At what biaxial strain in the (100) plane does the minimum optical phonon frequency of SiGe (Pmma) come to 100.0 cm⁻¹, within a tolerance of 0.4 cm⁻¹? Calculations with rSCAN in VASP are used to find out. Calculations for this entry are available only at -3, -2, -1 and 0 %.

A first calculation at 0 % returns 108.7 cm⁻¹. Too high at the extreme setting, so the next run moves inward. At -1 % the result is 106.7 cm⁻¹. The direction is right but the distance too short. At -3 %, further along, the value comes out at 100.2 cm⁻¹. This meets the target: at -3 % the value is 100.2 cm⁻¹, found after three runs.